Among 9 crystals that contain oxygen, the goal is a volume per atom of 11.8 Å³, within 0.4 Å³. Candidates are calculated individually with WC using GPAW 26.7.0.

For each candidate, the known mean atomic mass is given in the following table.

```
candidate  structure  mean atomic mass (u)
Sr3TeO2        P-3m1                    70
ZrO2        fluorite                    41
NaNbO3          P4mm                    33
BaTiO3           R3m                    47
ZrTiO4         I-4m2                    34
In2O           Pn-3m                    82
HfPbO3          P4mm                    87
MgZnO2          P3m1                    30
Ca2CoWO6       Fm-3m                    42
```

Among crystals that contain oxygen, the earlier results show a trend: a higher mean atomic mass mostly comes with a larger volume per atom. This tells us where to look.

First up is ZrTiO4, and its volume per atom is 12.7 Å³.

This is too high. Going to a lower mean atomic mass leads to MgZnO2, at 30 u, which gives 11.8 Å³.

With this result the crystal counts as a match for 11.8 Å³, and no further candidates need to be checked.